**Search for the pressure at which Ti3C2 (P6_3/mmc) reaches a target change in volume per atom**

Sought: the pressure at which Ti3C2 (P6_3/mmc) has a change in volume per atom of -3.53 %, within 0.20 %. Calculated with PET-OMat-S in UPET 0.3.1. Calculations can be run at 2, 4, 6 and 8 GPa only.

The search starts at 2 GPa, with a result of -1.32 %.

The result of the first run, made at an end of the range, is too high. Only settings on one side are left, and 6 GPa comes next, giving -3.65 %.

This is within the tolerance. The search is complete after two runs.

An interpolation between runs gives about 5.79 GPa for exactly -3.53 %.